Among 14 crystals of two elements, the search looks for a maximum zone-centre phonon frequency without LO shift of 238.33 cm⁻¹, allowing 20.00 cm⁻¹. Each candidate is calculated separately with LDA in VASP.

The table lists the bulk modulus of every candidate, taken from earlier calculations.

| candidate | structure | bulk modulus (GPa) |
|---|---|---|
| LiAg | CsCl type | 59.01 |
| ScN | rock salt | 228.95 |
| ZnTe | wurtzite | 54.96 |
| BN | zinc blende | 402.80 |
| GaAs | zinc blende | 74.91 |
| CaHg | CsCl type | 49.72 |
| GeSn | wurtzite | 57.18 |
| TlSe | I4/mcm | 34.96 |
| LaGe3 | Cu3Au type | 83.03 |
| MgB2 | P6/mmm | 161.36 |
| ZrC | rock salt | 246.96 |
| Al3Rh | Cu3Au type | 154.85 |
| PtAs2 | C2/c | 110.50 |
| MoPb2 | P6_222 | 113.77 |

Earlier results for crystals of two elements show that those with a higher bulk modulus mostly have a higher maximum zone-centre phonon frequency without LO shift. This guides the choice of candidates.

The search starts with TlSe, which gives 195.92 cm⁻¹.

This is too low, so the next candidate has a higher bulk modulus: ZnTe, with 54.96 GPa. It gives 190.68 cm⁻¹.

The result for ZnTe runs against the expected trend. The bulk modulus does not fully determine the outcome. Further candidates follow. Since the value is below the target, the search moves to a higher bulk modulus. GaAs, at 74.91 GPa, yields 269.87 cm⁻¹.

The value is too high. The candidate LiAg has a lower bulk modulus, 59.01 GPa, and its result is 355.61 cm⁻¹.

LiAg moved the value away from the target. The bulk modulus is therefore not the only factor, and the search continues. Since the value is above the target, the search moves to a lower bulk modulus. GeSn, at 57.18 GPa, yields 238.28 cm⁻¹.

The crystal meets the criterion, so no further candidate is needed. Total: five runs.